The task is to find the pressure at which V2AlC (P6_3/mmc) has a volume per atom of 11.031 Å³, to within 0.030 Å³. The calculations use PBEsol in the unnamed code. Our choice is restricted to 0, 3, 6, 9 and 12 GPa, because these are the only settings at which a run can be done.

We start at 0 GPa and obtain 11.681 Å³. The value so far is too high. Since pressure lowers the volume per atom, the next run uses 6 GPa, which gives 11.333 Å³. A linear estimate from the last two runs puts the target near 11.2 GPa. We run at 12 GPa, the closest available setting, and get 11.032 Å³. With this, we are within the tolerance of the target, and no further runs are needed.